Target: elastic constant C11 of 53.5 GPa for CsCl (CsCl type), within 2.0 GPa. Setting to vary: pressure. Calculations with PBEsol in Quantum ESPRESSO 7.5. Settings are limited to 0, 1.5, 3, 4.5 and 6 GPa. Other values cannot be run.

Started at 4.5 GPa. Result: 61.5 GPa. Too high. Probe at 3 GPa to find the direction. It gives 54.1 GPa. Close enough to 53.5 GPa. Search done after two runs.